**Crystals of space group Pm that contain tin: a search by transverse speed of sound**

Which of 8 crystals of space group Pm that contain tin has a transverse speed of sound of 2.81 km/s, within 0.10 km/s? The transverse speed of sound is calculated for one candidate at a time, with GFN1-xTB in tblite 0.8.0. We already have the volume per atom of each candidate from earlier calculations. They are listed below.

```
candidate,volume per atom (Å³)
Si5SnN8,11.6
Si5GeSn2,24.5
Si7SnC8,11.5
Ge8Sn3C,22.9
SiGe4Sn2Pb,27.7
Si5Sn3,25.5
Si5Ge6Sn,23.8
Si7Sn,23.0
```

Earlier results for crystals of space group Pm that contain tin help here. In these, the transverse speed of sound is mostly lower when the volume per atom is larger. Start with Si7SnC8. The result is 5.81 km/s. Above the target. The next candidate, Si5Sn3, has a larger volume per atom of 25.5 Å³. It gives 2.66 km/s. Draw a straight line through the last two results. It meets the target at a volume per atom of about 24.8 Å³. So we try Si5GeSn2, whose volume per atom is 24.5 Å³. It gives 2.76 km/s. This crystal fits. The search stops here.